This entry determines the pressure at which Ru (hcp) attains a transverse speed of sound of 4.16 km/s, within a tolerance of 0.01 km/s. The calculations use PBEsol and were run in VASP. The available settings are restricted to 0, 3, 6 and 9 GPa, and no intermediate values can be computed.

Starting at 0 GPa, one obtains 4.13 km/s.

A value that is too low at the extreme setting used first confines the search to one side. Accordingly, the next run is made at 3 GPa and gives 4.17 km/s. It agrees with the target of 4.16 km/s within the tolerance, which concludes the search.